The strain along [100] under uniaxial stress at which InCuPt2 (P4/mmm) attains a given density

Calculations with PBE in VASP 6.6.1 serve to find the strain along [100] under uniaxial stress at which the density of InCuPt2 (P4/mmm) equals 14.834 g/cm³ within 0.007 g/cm³. No settings other than -2, -1, 0, +1 and +2 % were accessible to the calculations.

The search starts at 0 %, which gives 14.875 g/cm³.

The value so far is too high. Since stretching a crystal usually lowers its density, the next setting is +2 %, which gives 14.796 g/cm³.

Drawn through the last two runs, a straight line meets the target at about +1.0 %. The next run is at +1 %, the nearest setting, and gives 14.838 g/cm³.

This lies within the tolerance, and the search ends after three runs.